The search here runs through 12 crystals that contain magnesium, looking for a minimum direct gap of 4.59 eV within 0.20 eV. Each candidate is calculated in turn with PBEsol, using GPAW. Each candidate's formation energy has been calculated before, and the values are listed below.

| candidate | formation energy (eV/atom) |
|---|---|
| CaMgAsI (Pmm2) | -0.91 |
| MgScSe2I (P2/m) | -1.14 |
| Li6MgCl8 (Fm-3m) | -1.90 |
| Mg3Zn3Se2S4 (Cm) | -0.94 |
| MgZnO2 (R-3m) | -2.07 |
| Mg6ZnO7 (C2/m) | -2.57 |
| BaCaMg4Bi4 (P2/m) | -0.60 |
| Sr2MgB2S6 (C2/m) | -1.24 |
| Cs4MgAs2Cl12 (R-3m) | -1.57 |
| Mg2ZnCdO4 (P3m1) | -1.91 |
| MgZn2Pb3Te6 (P3m1) | -0.30 |
| Mg2Hg3Te5 (Imm2) | -0.42 |

Guided by earlier results for crystals that contain magnesium, the search relies on the finding that those with a higher formation energy mostly show a smaller minimum direct gap. The search starts with Li6MgCl8, which gives 6.00 eV. Too high, then. Next is Sr2MgB2S6, whose formation energy of -1.24 eV/atom is higher, and it yields 1.64 eV. Joining the last two results with a straight line points to a formation energy of roughly -1.69 eV/atom. That makes Cs4MgAs2Cl12, with -1.57 eV/atom, the next choice. It returns 3.11 eV. In the end, no crystal turned up. Between -1.90 eV/atom and -1.57 eV/atom is where the formation energy of the sought crystal ought to fall, according to both the rule behind the search and the values obtained so far, but every candidate not yet tried lies outside that band. The best near miss was Li6MgCl8, at 6.00 eV.